The question for TiNbO4 (I-4m2) is at which strain along [001] under uniaxial stress its density reaches 4.497 g/cm³, within 0.005 g/cm³. We answer it with MACE-MPA-0 calculations in MACE. We cannot choose the setting freely, because runs are possible only at 0, +1.5, +3 and +4.5 %.

The first run, at 0 %, gives 4.531 g/cm³.

Our current result is too high. We know from physics that stretching a crystal usually lowers its density. This points to +1.5 % as the next setting, and the calculation gives 4.497 g/cm³. This is within the tolerance of the target, so the search ends here.